This section finds the pressure at which the shortest interatomic distance of Yb (fcc) comes to 3.728 Å, within 0.030 Å, using calculations with PBEsol in the unnamed plane-wave code. Calculations are available only at -2, -1, 0, 1.8, 4.2, 9, 18, 30, 45 and 60 GPa.

The first run, at 0 GPa, gives 3.583 Å. The value found up to this point is too low. Pressure usually brings the atoms closer together, so the search moves to −2 GPa, where the result is 3.723 Å. The result is within the tolerance, and with that the search is complete after two runs.